Which biaxial strain in the (0001) plane gives ZnSiN2 (R3m) a density of 4.866 g/cm³? A deviation of up to 0.009 g/cm³ is accepted. The density is calculated with PBE+D3(BJ) in Quantum ESPRESSO. The choice of setting is limited to -0.8, 0, +0.8 and +1.6 %.

Start at 0 %. This gives 4.809 g/cm³.

The value so far is too low. Since stretching a crystal usually lowers its density, the next setting is -0.8 %. It gives 4.867 g/cm³.

The target is 4.866 g/cm³, and this result lies within the tolerance. We stop here.

An interpolation between runs puts exactly 4.866 g/cm³ at about -0.786 %.